### Share of Na replaced by K required for a target volume per atom in Na2O (antifluorite)

The target is a volume per atom of 18.60 Å³ for Na2O (antifluorite), within 0.60 Å³, and the setting to be found is the share of Na replaced by K. All runs use PBE in GPAW. Runs are possible at 0, 25, 62.5, 87.5 and 100 % and at no other setting.

The search begins at 25 %. The result is 16.91 Å³. Since the result is too low and the direction is not known from a single run, we try 0 %. This gives 14.57 Å³.

That step was in the wrong direction. We turn around and run at 87.5 %, which gives 21.69 Å³. Drawing a straight line through the last two results gives about 50 % for the target. The closest setting that can be run is 62.5 %. It gives 19.85 Å³. The target of 18.60 Å³ falls between the results of neighbouring settings 25 % and 62.5 %. Neither of these is within the tolerance, and there is no setting in between, so the search stops here. The closer of the two is 62.5 %, with 19.85 Å³. On a straight line between the two results, 18.60 Å³ would be reached at about 47 %.